Exercise: finding a wanted longitudinal speed of sound among crystals of space group Pm-3n

The task is to find, among 13 crystals of space group Pm-3n, a crystal with a longitudinal speed of sound of 6.012 km/s, within 0.080 km/s. The longitudinal speed of sound is computed for one candidate after another, using PET-OMat-S in UPET 0.3.1. For each candidate, the mean nearest-neighbour distance is known from earlier work. We list them here.

```
candidate	mean nearest-neighbour distance (Å)
Ta3Ga	2.6759
V3Cu	2.4210
Ti3Cu	2.5695
Mn3Ge	2.3386
Ta3Ge	2.6677
NbGe3	2.6587
CoMo3	2.5101
Mo3Ge	2.5506
AlMo3	2.5533
MoGe3	2.6015
Nb3Ir	2.6644
Nb3Co	2.6208
Nb3Si	2.6392
```

For crystals of space group Pm-3n, earlier results link the mean nearest-neighbour distance to the longitudinal speed of sound. A larger mean nearest-neighbour distance mostly comes with a lower longitudinal speed of sound. The search follows this trend. Step 1: calculate NbGe3. The result is 4.690 km/s. Too low. Next comes V3Cu, with a smaller mean nearest-neighbour distance of 2.4210 Å. It yields 6.137 km/s. Too high. Next comes CoMo3, with a larger mean nearest-neighbour distance of 2.5101 Å. It yields 6.103 km/s. The result exceeds the target. The next candidate should have a larger mean nearest-neighbour distance. We take Mo3Ge, whose mean nearest-neighbour distance is 2.5506 Å, and obtain 6.191 km/s. This is unexpected. The result for Mo3Ge is further from the target, although its mean nearest-neighbour distance pointed the other way. Other factors besides the mean nearest-neighbour distance must matter. We carry on. We are above the target. We therefore move to a larger mean nearest-neighbour distance. The candidate Ti3Cu has 2.5695 Å and gives 5.964 km/s. The result agrees with the target 6.012 km/s within the tolerance. The search ends with this crystal after five runs.